Which of 9 films with (110) faces reaches an ionisation energy of 9.812 eV, to within 0.200 eV? Candidates are calculated in turn with HSEsol in VASP. The crystal structures had been relaxed beforehand with LDA. Values of the band gap, known from earlier calculations, are given for each candidate in the table below.

| candidate | crystal structure | film | band gap (eV) |
|---|---|---|---|
| SiO2(110) | C222_1 | 4.3 Å | 7.446 |
| LuScAl2N4(110) | – | 8 Å, Lu at the surface | 1.579 |
| SnS2(110) | I-42d | 5.7 Å | 2.752 |
| ZnSnSb2(110) | I-42d | 4.4 Å | 0.974 |
| YScAl2N4(110) | – | 8 Å, Y at the surface | 0.933 |
| InSb(110) | zinc blende | 18.2 Å | 1.088 |
| ScAlN2(110) | – | 8 Å, Sc at the surface | 2.512 |
| RbKCl2(110) | P4/mmm | 9.4 Å | 6.107 |
| ScAl2GaN4(110) | – | 8 Å, Ga at the surface | 2.291 |

The choice is guided by earlier results for films with (110) faces: in these, a larger band gap mostly comes with a higher ionisation energy. The search opens with ScAl2GaN4(110), at 5.522 eV. With the result below the target, the search moves to a larger band gap and takes SiO2(110) (7.446 eV), which gives 9.771 eV. This crystal is the one sought, which ends the search after two runs.